## Search of copper-doped crystals for a wanted substitution energy

The question is which of 13 copper-doped crystals has a substitution energy of 2.427 eV, within 0.200 eV. The substitution energy is calculated with PET-OMat-S in UPET 0.3.1, one candidate at a time. Here is the distance to the site's neighbours for each candidate, taken from earlier calculations:

| candidate | crystal structure | defect | mean distance to neighbours (Å) |
|---|---|---|---|
| Mg2TiGeO6 | R3 | Cu-doped, cell of 40 atoms | 2.1501 |
| Li6ZnCd | R-3m | Cu-doped, cell of 32 atoms | 2.8944 |
| CdZnS2 | R3m | Cu-doped, cell of 28 atoms | 2.3626 |
| Zr2HfTiO8 | Pm | Cu-doped, cell of 48 atoms | 2.1764 |
| BaMgF4 | Cmc2_1 | Cu-doped, cell of 24 atoms | 2.0850 |
| Mg2SiSnN4 | I-4 | Cu-doped, cell of 32 atoms | 2.1202 |
| MgMn2Te3 | P-3m1 | Cu-doped, cell of 36 atoms | 2.9136 |
| WSi2 | P6_222 | Cu-doped, cell of 27 atoms | 2.6188 |
| Zn2CdSe3 | P3m1 | Cu-doped, cell of 24 atoms | 2.4582 |
| CdSO4 | Pmn2_1 | Cu-doped, cell of 24 atoms | 2.2390 |
| Mg3B2O6 | Pnnm | Cu-doped, cell of 44 atoms | 2.1375 |
| MgMn | CsCl type | Cu-doped, cell of 32 atoms | 2.7592 |
| ZrTiSi2Ge2 | C2 | Cu-doped, cell of 36 atoms | 2.9553 |

For copper-doped crystals, earlier results suggest that a larger distance to the site's neighbours usually comes with a lower substitution energy, so the choice follows that trend. The first candidate is Cu-doped CdZnS2, and its substitution energy comes out as 1.525 eV. The value falls short, so the choice falls on Cu-doped CdSO4, which has a smaller distance to the site's neighbours of 2.2390 Å. It gives 2.347 eV. This crystal matches 2.427 eV within tolerance, which ends the search.